## Strain along [110] under uniaxial stress required for a target band gap in CdS (zinc blende)

At which strain along [110] under uniaxial stress does the band gap of CdS (zinc blende) come to 2.57 eV, within 0.01 eV? Calculations with PBE0 in Quantum ESPRESSO answer this. The structures used here come from an earlier relaxation with HSE06. Only the settings 0, +1, +2 and +3 % can be used for the calculations.

We start at 0 %, which gives 2.63 eV. The starting setting sat at the edge of what is available, and the value it produced is too high. That leaves only settings on one side. Running +2 % next gives 2.57 eV. That result is close enough to 2.57 eV, and the search stops.